### The electron affinity of films with (11-20) faces and a search for a target value

This part looks for a crystal among 16 films with (11-20) faces whose electron affinity is 4.311 eV, with a tolerance of 0.100 eV. Candidates are calculated one after the other with HSE06@PBE, using GPAW. For the relaxation of the crystal structures, PBEsol was used, a different method from the one behind these values.

From previous calculations, the band gap is known for all of the candidates. These values are collected in the table.

```
candidate       crystal structure                    film  band gap (eV)
Ga2AsP(11-20)                P3m1                   5.9 Å          1.524
ZnCdTe2(11-20)                  –  9 Å, Te at the surface          2.358
Si3Ge(11-20)                  R3m         7.8 Å, H-capped          1.823
MgZnSe2(11-20)               P3m1                   6.1 Å          3.464
AlInP2(11-20)                 R3m                   6.0 Å          1.232
CaSb2O6(11-20)              P-31m                   7.9 Å          3.433
AlIn3P4(11-20)               P3m1                   8.1 Å          2.445
AlIn3N4(11-20)               P3m1                   5.1 Å          1.411
GaAlN2(11-20)                 R3m                   9.4 Å          3.340
SnC(11-20)               wurtzite        10.7 Å, H-capped          2.771
Cd2PCl(11-20)                   –   9 Å, P at the surface          1.670
MgO(11-20)               wurtzite                   9.9 Å          4.739
Ga2InP3(11-20)               P3m1                   7.9 Å          1.936
LaAlH6(11-20)                R-3m                  16.1 Å          3.204
B2PN(11-20)                  P3m1                   8.6 Å          1.640
MgZn3O4(11-20)               P3m1                   4.9 Å          3.650
```

Among films with (11-20) faces, the electron affinity has mostly been found to decrease as the band gap becomes larger in earlier results, so this helped decide which candidate to try next.

The first candidate is B2PN(11-20), and its electron affinity comes out as 3.375 eV. This is too low, so the next candidate has a smaller band gap: AlInP2(11-20), with 1.232 eV. It gives 4.658 eV. A linear estimate points to a band gap of about 1.342 eV. Among the remaining crystals, AlIn3N4(11-20) is closest (1.411 eV). For it, 4.533 eV is found. This is too high, so the next candidate has a larger band gap: Ga2AsP(11-20), with 1.524 eV. It gives 4.312 eV. This matches the target of 4.311 eV within the tolerance, so the search among the crystals ends here.